For Al (fcc), we search for the pressure that gives a mean nearest-neighbour distance of 2.737 Å, with a tolerance of 0.004 Å. The calculations use LDA in Quantum ESPRESSO. The available settings are 0, 3, 6 and 9 GPa. Nothing in between can be computed.

Starting at 0 GPa, we obtain 2.816 Å.

The result so far is too high. Since pressure usually brings the atoms closer together, the next run uses 3 GPa, which gives 2.785 Å.

The linear estimate from the last two runs is about 7.6 GPa. At 9 GPa, the nearest available setting, we get 2.736 Å.

The result lies within the tolerance, which completes the search.